This memo covers a search through 10 films that contain nickel for a maximum atomic spin moment of 2.799 μB, with a tolerance of 0.100 μB. I run WC calculations in FLEUR on one candidate at a time. The geometries come from an earlier relaxation with PBE. For each candidate, the density of states near the Fermi level is known from earlier calculations:

| candidate | crystal structure | film | DOS within 0.2 eV of the Fermi level (states/eV per atom) |
|---|---|---|---|
| Co5Ni2(001) | – | 12 Å, Ni at the surface | 1.279 |
| MnFeNi(110) | – | 8 Å, Fe at the surface | 1.168 |
| Fe3Ni2(0001) | – | 8 Å, Fe at the surface | 1.350 |
| Fe2NiPt3(001) | P2/m | 19.8 Å | 1.038 |
| Ni2CuIr(110) | Pmmm | 8.5 Å | 1.527 |
| NbNi2Mo(001) | – | 11 Å, Nb at the surface | 1.196 |
| Ni2Pd3Pt5(101) | – | 11 Å, Ni at the surface | 1.961 |
| MnNi2Mo(001) | – | 11 Å, Mn at the surface | 1.177 |
| Ni2WMo(001) | – | 11 Å, W at the surface | 1.539 |
| FeNi(101) | P4/mmm | 12.3 Å | 0.830 |

Earlier results for films that contain nickel show that those with a higher density of states near the Fermi level mostly have a smaller maximum atomic spin moment. This relation guides the choice among the candidates.

I began with Ni2WMo(001). Its maximum atomic spin moment comes out as 0.000 μB. The value lies below the target, which points to a lower density of states near the Fermi level. The next candidate is FeNi(101), with 0.830 states/eV per atom, and it yields 2.821 μB. That matches the target of 2.799 μB, and the search ends after two runs.